**Finding the thickness of a film with (110) faces that gives InAs (zinc blende) a chosen surface energy**

This part searches for a value of the thickness of a film with (110) faces that brings the surface energy of InAs (zinc blende) to 0.453 J/m². Results within 0.001 J/m² count as a match. The method is PBE, and the program is Quantum ESPRESSO. The set of possible settings is 4.4, 8.8, 13.1 and 17.5 Å, and no others can be run.

The first run, at 8.8 Å, gives 0.440 J/m². This value is too low. One run does not show which way to go. So a second run is made at 17.5 Å. It gives 0.453 J/m². This value is close enough to 0.453 J/m². No further runs are needed.